At which thickness of a film with (11-20) faces does Ca3SeS2 (P-6m2) attain a mean nearest-neighbour distance of 2.69 Å, within a tolerance of 0.01 Å? Calculations with PET-OMat-S in UPET are used to answer this. The set of admissible settings is restricted to 4, 6, 8 and 10 Å.

An initial calculation at 10 Å yields 2.76 Å. At the extreme setting used first, the computed value is too high. The remaining settings lie on a single side, and 6 Å is taken next. It gives 2.72 Å. The direction of the last step was correct, though the target was not yet reached. A run at 4 Å, further along, yields 2.68 Å. This value agrees with the target of 2.69 Å within the tolerance, so no further run is required.